The pressure at which SrLa2Sn3O9 (P-3m1) reaches a target lattice parameter a

At which pressure does the lattice parameter a of SrLa2Sn3O9 (P-3m1) come to 5.80 Å, within 0.01 Å? Calculations with PBEsol in VASP are used to answer this. Calculations are available only at the following settings: 0, 2.5, 5 and 10 GPa.

The first setting tried is 0 GPa, and the value there is 5.88 Å. As the result to date is too high, and because pressure usually shortens the lattice parameters, the search moves to 5 GPa. This gives 5.80 Å. As this falls within the tolerance, the search is complete.